# Substitution energy of point defects in crystals that contain titanium: search for a target value

Which of 11 point defects in crystals that contain titanium has a substitution energy of 1.51 eV, within 0.10 eV? The substitution energy is calculated with r2SCAN in GPAW 26.7.0, one candidate at a time. The following values of distance to the site's neighbours come from earlier calculations on the candidates.

| candidate | crystal structure | defect | mean distance to neighbours (Å) |
|---|---|---|---|
| HfTiC2 | R-3m | P-doped, cell of 28 atoms | 2.414 |
| ZrTiPt2Si2 | Pmn2_1 | Sn-doped, cell of 24 atoms | 2.758 |
| TiH2 | fluorite | W-doped, cell of 48 atoms | 1.873 |
| TiB2 | P6/mmm | Mo-doped, cell of 24 atoms | 2.387 |
| Ti3Al | P6_3/mmc | Ge-doped, cell of 24 atoms | 2.834 |
| Ba2TiSnO6 | Fm-3m | Pb-doped, cell of 40 atoms | 2.143 |
| TiSn3S8 | R-3m | Te-doped, cell of 24 atoms | 2.876 |
| Ti | fcc | Ta-doped, cell of 27 atoms | 2.913 |
| Ti3Au | Pm-3n | Pt-doped, cell of 32 atoms | 2.814 |
| Ti2Si3C5 | P3m1 | Sc-doped, cell of 30 atoms | 2.155 |
| Zr3TiO8 | I-42m | F-doped, cell of 24 atoms | 2.271 |

Earlier results for point defects in crystals that contain titanium show that those with a larger distance to the site's neighbours mostly have a lower substitution energy. This trend guided the choice of candidates. The search starts with Ge-doped Ti3Al, which gives -0.58 eV. The target lies above this value, so F-doped Zr3TiO8, at a smaller distance to the site's neighbours of 2.271 Å, is calculated next: 0.29 eV. Since the value is below the target, W-doped TiH2 is chosen for its smaller distance to the site's neighbours of 1.873 Å. Its result is 2.24 eV. The last two results, joined by a straight line, point to a distance to the site's neighbours of about 2.022 Å. Pb-doped Ba2TiSnO6, at 2.143 Å, is the closest left and gives 2.81 eV. The result for Pb-doped Ba2TiSnO6 moved away from the target, against the rule of thumb. So the distance to the site's neighbours is not all that counts, and the search goes on. With the value too high, the next candidate is Sc-doped Ti2Si3C5, with a larger distance to the site's neighbours (2.155 Å). It yields 1.52 eV. This is the crystal sought. The search took five runs.